### Finding the biaxial strain in the (111) plane at which LiF (rock salt) reaches a target mean nearest-neighbour distance

We want a mean nearest-neighbour distance of 2.0244 Å for LiF (rock salt), within 0.0020 Å. The setting to change is the biaxial strain in the (111) plane. All runs are PBEsol calculations in Quantum ESPRESSO. The choice is limited to -2, -1, 0, +1 and +2 %. A run at a setting in between is not possible.

We start at 0 %. The result is 2.0031 Å.

From physics we know that stretching a crystal usually moves its atoms apart. The current value is too low, so we move to +1 %. The result is 2.0138 Å.

A linear estimate puts the target at about +2.0 %. We choose the nearest setting, +2 %. The run gives 2.0246 Å.

That is within the tolerance, so the search stops here.